Aim: find the thickness of a film with (110) faces at which TiCo (CsCl type) has a net spin moment per atom of 0.04 μB, within 0.01 μB. Calculations with PBE in VASP 6.6.1. Only the following settings are open for runs: 4.2, 6.3, 8.4 and 10.5 Å.

Run 1, at 10.5 Å, gives 0.16 μB. The starting setting was the end of the available range, and its value was too high. The search can move in one direction only. Next: 6.3 Å, giving 0.04 μB. The target was 0.04 μB, and this result is within tolerance. Done.